I want to find which of 10 indium-doped crystals that contain oxygen has a substitution energy of 4.6 eV, within 0.1 eV. I calculate the substitution energy for one candidate at a time with PET-MAD-S 1.6 in UPET 0.3.1. Listing the change in volume per atom of each candidate, taken from calculations done before:

\begin{tabular}{lrrr}
\hline
candidate & crystal structure & defect & change in volume (\%) \\
\hline
ZnCdO2 & R-3m & In-doped, cell of 28 atoms & 0.295 \\
SiGeSn2O8 & Imm2 & In-doped, cell of 48 atoms & 0.944 \\
LiCd5O3F5 & R3m & In-doped, cell of 28 atoms & -1.866 \\
MgZn2CdO4 & Pmm2 & In-doped, −3\% biaxial strain in the (100) plane, cell of 32 atoms & -0.246 \\
BaSnO3 & cubic perovskite & In-doped, cell of 40 atoms & 0.883 \\
Sr2Cu3O5 & Cmmm & In-doped, cell of 40 atoms & 2.198 \\
Zn2CdO3 & P3m1 & In-doped, cell of 36 atoms & -0.527 \\
Mg2ZnCdO4 & Cm & In-doped, cell of 32 atoms & 0.346 \\
HfGeO4 & Cmmm & In-doped, cell of 24 atoms & 4.318 \\
ZnAl2O4 & spinel & In-doped, cell of 28 atoms & 4.104 \\
\hline
\end{tabular}

Previous results for indium-doped crystals that contain oxygen link a larger change in volume per atom with a higher substitution energy in most cases, and I choose the next candidate with that in mind.

For In-doped BaSnO3, the first candidate, the result is 2.0 eV. To bring the value up I chose In-doped ZnAl2O4, whose change in volume per atom of 4.104 % is larger. Its result is 4.6 eV. That matches 4.6 eV within tolerance, so I have my crystal.